To find the share of Hg replaced by Zn at which the mean nearest-neighbour distance of HgS (zinc blende) comes to 2.32 Å within 0.01 Å, we ran PBEsol calculations in GPAW 26.7.0. Runs were only possible at 0, 25, 50, 75 and 100 %.

The first run, at 25 %, gave 2.42 Å. The value was above the target. Since the direction was not yet known, we tried 75 % next and got 2.36 Å.

Still short of the target, though moving the right way. We went on to 100 %, which gave 2.32 Å. This was close enough to 2.32 Å, which ended the search after three runs.